Selecting from crystals that contain aluminium by their maximum zone-centre phonon frequencies without LO shift

The task is to find, among 11 crystals that contain aluminium, one whose maximum zone-centre phonon frequency without LO shift is 851.7 cm⁻¹ within 20.0 cm⁻¹. Candidates are calculated one by one with PBE, using VASP. Each candidate's mean atomic mass is known beforehand and appears in the table below.

```
candidate	structure	mean atomic mass (u)
LuScAl2O6	P-3m1	37
ScAlAu	half-Heusler	90
Al2CuRu	P4/mmm	55
AlGaB2N4	P3m1	22
AlGa3Sb2As2	Cm	79
AlGaIn2As4	Pmm2	78
CaLiAlP2	Pmmm	27
ScAl2GaO6	R3	26
Al3In2SbAs4	R3m	73
Al4C3	R-3m	21
AlGa2Sb2As	P3m1	81
```

Among crystals that contain aluminium, a higher mean atomic mass has mostly gone together with a lower maximum zone-centre phonon frequency without LO shift in earlier results, and the search makes use of this. For AlGa3Sb2As2, the first candidate, the calculation gives 339.2 cm⁻¹. The result lies below the target. The next candidate therefore has a lower mean atomic mass, namely CaLiAlP2 at 27 u, and gives 427.2 cm⁻¹. Below the target as it is, this result calls for a crystal with a lower mean atomic mass. The choice falls on Al4C3, with 21 u, which gives 844.6 cm⁻¹. Here the target of 851.7 cm⁻¹ is met, and the crystal in question has been found after three runs.